The task: find one of 12 crystals that contain nitrogen whose longitudinal speed of sound is 9.22 km/s, within 0.20 km/s. We calculate candidates one by one with MACE-MPA-0 in MACE.

We already know the volume per atom of every candidate from earlier calculations. Here they are.

| candidate | structure | volume per atom (Å³) |
|---|---|---|
| VSb3N5 | Cm | 16.2 |
| Ba3PN | Pm-3m | 31.2 |
| YScN2 | P4/nmm | 13.3 |
| Al2GaN3 | Cmc2_1 | 11.0 |
| Ti2Mo2CN | I-4m2 | 13.1 |
| Sc3AlN4 | R-3m | 10.7 |
| Ta2NbN3 | R32 | 10.9 |
| Al3InAs2N2 | P3m1 | 17.6 |
| Sc8AlInN10 | P4/m | 11.3 |
| AlIn2AsN2 | Imm2 | 17.5 |
| AlInSbN | P3m1 | 22.3 |
| Zr5C2N3 | R-3m | 12.5 |

We draw on earlier results for crystals that contain nitrogen. In these, a larger volume per atom mostly means a lower longitudinal speed of sound. That steers the choice.

We start with Al3InAs2N2. The result is 5.42 km/s. The value falls short. We choose Sc3AlN4, whose volume per atom of 10.7 Å³ is smaller. The calculation yields 9.89 km/s. We draw a straight line through the last two points. It predicts the target near a volume per atom of 11.7 Å³. The closest remaining candidate is Sc8AlInN10 (11.3 Å³). Its result is 9.15 km/s. So this crystal is the one we want. The search ends.